The aim was to find the thickness of a film with (10-10) faces at which the mean nearest-neighbour distance of CdSn2Te3 (P-3m1) reached 2.88 Å, within 0.01 Å. Each run was a PET-OMat-S calculation in UPET. The settings open to the runs were limited to 3.9, 7.8, 11.6 and 15.5 Å.

The search began at 11.6 Å, which gave 2.98 Å. The result lay above the target, and a second point was needed to find the direction. At 15.5 Å the value was 2.99 Å. The last step went the wrong way, so the next run was at 7.8 Å, on the other side. It gave 2.93 Å. Continuing the same way, the next run was made at 3.9 Å, giving 2.87 Å. This met the target within the tolerance. In all, four runs were made.